The task was to find the thickness of a film with (001) faces that brought the minimum direct gap of Li2O (Pnma) to 2.27 eV, within 0.01 eV. Each run was an EV93 calculation done in VASP 6.6.1. We did not relax the structures in this step. They had already been relaxed with HSE06. We could only run calculations at 5.8, 8.7, 11.7 and 14.6 Å, so we limited the search to these settings.

As a starting point we chose 8.7 Å. The result was 2.20 eV. The value was below the target, but a single run did not show the direction to move in. We tried 14.6 Å next and got 2.30 eV. With the target between the results at 8.7 Å and 14.6 Å, we chose 11.7 Å as the next setting. It gave 2.27 eV. Since this was close enough to the target of 2.27 eV, no further runs were needed.